Screening crystals that contain tungsten for a target density

Among 8 crystals that contain tungsten, one with a density of 12.11 g/cm³, within 0.30 g/cm³, is sought. The density is obtained with PBE in VASP, one candidate per run. The mean atomic mass is already known for every candidate and is listed below.

| candidate | structure | mean atomic mass (u) |
|---|---|---|
| ZrHf2W3N6 | P3 | 90.3 |
| TaW2CN2 | Amm2 | 98.1 |
| VWSi2Ge2 | Cmmm | 72.7 |
| CrW2TeO12 | Pm | 46.2 |
| Ta2WMo3C6 | Cm | 75.5 |
| NbRu2WO8 | P2/m | 50.6 |
| Zn2WGeO6 | R3 | 48.3 |
| WSiN2 | P3m1 | 60.0 |

The choice is guided by earlier results for crystals that contain tungsten: a higher density is mostly found where the mean atomic mass is higher. CrW2TeO12 is calculated first and gives 5.59 g/cm³. Below target. Next is ZrHf2W3N6, chosen for its higher mean atomic mass (90.3 u), with the result 12.77 g/cm³. Above target. Next is Ta2WMo3C6, chosen for its lower mean atomic mass (75.5 u), with the result 11.64 g/cm³. The search ends without a match. Judging from the results so far and the rule guiding the search, the wanted crystal should have a mean atomic mass between 75.5 u and 90.3 u, but none of the remaining candidates falls in that range. The closest result was that of Ta2WMo3C6, at 11.64 g/cm³.